### A target density of states at the Fermi level among crystals that contain indium

Which of 8 crystals that contain indium reaches a density of states at the Fermi level of 0.111 states/eV per atom, within 0.020 states/eV per atom? We answer by computing candidates in turn with PBEsol in FLEUR. Before computing these properties, we relaxed each structure with PBE. The following table gives the known mean atomic mass for all candidates.

```
candidate,mean atomic mass (u)
Li2InPd (F-43m),58.78
MgInNi2 (Heusler),64.13
AlInFe2Cu2 (P-6m2),63.43
In2SbP (R3m),95.59
GaInSbAs (R3m),95.31
InPb (R-3m),161.01
InBSbAs (R3m),80.58
CaInAs (P-62m),76.61
```

Earlier results for crystals that contain indium show that a higher mean atomic mass mostly goes with a lower density of states at the Fermi level. This trend guides the choice of candidates.

1. We compute In2SbP first and obtain 0.050 states/eV per atom.
2. The result undershoots. A lower mean atomic mass should help, so we take GaInSbAs (95.31 u). It returns 0.105 states/eV per atom.

The target, 0.111 states/eV per atom, is thus met by this crystal. In total the search took two runs.